The aim is to find the strain along [110] under uniaxial stress at which the density of GeSn (I-4m2) equals 7.013 g/cm³ to within 0.005 g/cm³. Calculations were performed with PET-OMAD-S in UPET. Within this data set, the setting takes the values 0, +1.2, +2.4 and +3.6 % only.

A first run was made at 0 %. It gives 7.050 g/cm³. Because stretching a crystal usually lowers its density and the present value is too high, setting +2.4 % was taken next. It gave 6.979 g/cm³.

From a straight line through the previous two runs, the target is expected at about +1.3 %. The next run was therefore made at +1.2 % and gives 7.014 g/cm³. The result agrees with the target of 7.013 g/cm³ within the tolerance, so no further runs were made.